The task is to find the pressure at which In2CuAu4Sn (Pmm2) has a mean nearest-neighbour distance of 2.757 Å, within 0.005 Å. Each trial is a PET-OMat-S calculation in UPET. We are restricted to the settings 0, 4, 8, 12 and 16 GPa, since runs are possible at these and at no others.

The first run, at 0 GPa, gives 2.789 Å. Our value is too high at this stage. Since pressure usually brings the atoms closer together, the next setting to try is 4 GPa, and it gives 2.758 Å. We are within the tolerance, so the search is complete.